We now ask which of 14 films with (10-10) faces has a surface energy of 1.21 J/m², within 0.10 J/m². The surface energy is calculated with PBEsol in Quantum ESPRESSO 7.5, one candidate at a time.

The table below summarizes the mean nearest-neighbour distance of each candidate, taken from earlier calculations.

| candidate | crystal structure | film | mean nearest-neighbour distance (Å) |
|---|---|---|---|
| Pd(10-10) | P6_3/mmc | 9.5 Å | 2.69 |
| NaLaTe2(10-10) | R-3m | 7.9 Å | 3.07 |
| AgCl(10-10) | wurtzite | 3.6 Å | 2.46 |
| ZnSe(10-10) | wurtzite | 3.4 Å | 2.37 |
| MgO(10-10) | P6_3/mmc | 15.1 Å | 2.00 |
| HgS(10-10) | wurtzite | 10.8 Å | 2.48 |
| TaMoN2(10-10) | P-3m1 | 7.5 Å | 2.12 |
| Ti4Al2CN(10-10) | P-3m1 | 7.8 Å | 2.21 |
| HfTiN2(10-10) | P-3m1 | 8.9 Å | 2.05 |
| Ti2NCl(10-10) | P-3m1 | 10.5 Å | 2.13 |
| TiS(10-10) | NiAs type | 5.6 Å | 2.39 |
| TiNbAlC(10-10) | P-3m1 | 5.3 Å | 2.25 |
| ScInN2(10-10) | R-3m | 5.6 Å | 2.08 |
| CdTe(10-10) | wurtzite | 11.9 Å | 2.77 |

In earlier results for films with (10-10) faces, crystals whose mean nearest-neighbour distance is larger mostly have a surface energy that is lower. This gives us a reasonable order in which to try the candidates. For CdTe(10-10), the first crystal we calculate, the surface energy is 0.24 J/m². We are below the target, and a crystal with a smaller mean nearest-neighbour distance comes next: HgS(10-10), at 2.48 Å. Its result is 0.21 J/m². The result for HgS(10-10) moved away from the target, against the rule of thumb, so the mean nearest-neighbour distance is not all that counts. We continue the search. Since the value is too low, the next candidate should have a smaller mean nearest-neighbour distance. We take TiNbAlC(10-10), with 2.25 Å, which gives 2.80 J/m². A linear estimate gives a mean nearest-neighbour distance of about 2.39 Å. Among the remaining candidates, TiS(10-10) comes closest at 2.39 Å. It gives 1.17 J/m². That matches the target of 1.21 J/m², so this is the crystal we wanted, and the search is complete after four runs.